The 12 crystals of space group P-6m2 considered here are calculated one at a time with MACE-MPA-0 in MACE, until one gives a shear modulus of 53.24 GPa within 6.00 GPa. The volume per atom of each candidate is known from earlier calculations and is listed below.

```
candidate   volume per atom (Å³)
Mn3Al3IrSn                 14.50
Co4WMo3                    13.17
InAg6Sn                    19.25
ScTlCu2O4                  14.44
TiMo3N4                     9.93
Zr4ZnPbC2                  17.84
TiTaSi2                    15.46
HfNbAlC                    15.77
LiScO2                     11.77
ZrW4C5                     10.77
TiRu6Mo                    14.36
Ti2TaN3                    10.20
```

Earlier results for crystals of space group P-6m2 show that those with a larger volume per atom mostly have a lower shear modulus. This guides the choice of candidate.

The first candidate is Mn3Al3IrSn, with a shear modulus of 45.11 GPa. The value lies below the target, so ScTlCu2O4, whose volume per atom of 14.44 Å³ is smaller, is calculated next, giving 27.45 GPa. With ScTlCu2O4, the search moves away from the target despite the rule of thumb, indicating that more than the volume per atom matters. With the result below the target, Co4WMo3 follows, having a volume per atom of 13.17 Å³, which is smaller. Its result is 50.82 GPa. That result is within the tolerance, and this crystal is therefore the one sought.